The aim is to find the share of Si replaced by Sn at which Si3Ge3N8 (Pm) has a lattice parameter b of 3.150 Å, within 0.010 Å. Method: r2SCAN in the unnamed plane-wave code. Runs are possible only at the following settings: 0, 33.3, 66.7 and 100 %.

The search starts at 33.3 %, with a result of 3.075 Å.
This falls short of the target. To find the direction, a second run is made at 66.7 %. The result is 3.153 Å.
The result lies within the tolerance, so no further run is needed.